We searched for the pressure that gave BiSe (rock salt) a mean nearest-neighbour distance of 3.0466 Å, within 0.0020 Å. The calculations used PBE in ABINIT. The available settings were 0, 1, 2 and 3 GPa. No others could be used.

The search began at 0 GPa, which gave 3.0814 Å.

Pressure usually brings the atoms closer together. The value so far was too high, so this fixed the side to search. We ran 2 GPa and obtained 3.0471 Å.

That fell within the tolerance. No further run was needed.